**Target volume per atom: a search across crystals of four elements**

I looked for a crystal among 10 crystals of four elements with a volume per atom of 9.60 Å³, within 0.60 Å³, calculating the volume per atom for one candidate at a time with PBEsol in GPAW.

Each candidate's mean atomic mass is known in advance, as shown in the table below.

| candidate | structure | mean atomic mass (u) |
|---|---|---|
| Cu2HgGeTe4 | I-42m | 113.84 |
| Al2GaSb2As5 | Cm | 74.18 |
| In2Ni3PBr | R3m | 73.80 |
| Cr6AlSiC4 | P-6m2 | 34.59 |
| Zn6TeSeS4 | R3 | 60.59 |
| SiGeSn2O8 | P3 | 38.84 |
| Ba2CuHgO4 | P4/mmm | 75.35 |
| ZrHf2SnO8 | Pmm2 | 57.91 |
| TiAlBi2O6 | C2/m | 58.88 |
| NiPd2RuGe4 | Pm | 82.89 |

To choose among the candidates, I relied on earlier results for crystals of four elements: in these, the volume per atom is mostly larger where the mean atomic mass is higher.

1. The first candidate is ZrHf2SnO8, whose volume per atom comes out as 11.10 Å³.
2. The value is above the target. Moving to a lower mean atomic mass, I calculated SiGeSn2O8, whose mean atomic mass is 38.84 u, and found 19.82 Å³.
3. The result of SiGeSn2O8 departs from the expected trend and moves away from the target, so more than the mean atomic mass is involved. The search went on. Since the result exceeds the target, the next candidate has a lower mean atomic mass. I took Cr6AlSiC4 (34.59 u) and obtained 9.90 Å³.

The calculation for Cr6AlSiC4 gives 9.90 Å³, which meets the target of 9.60 Å³.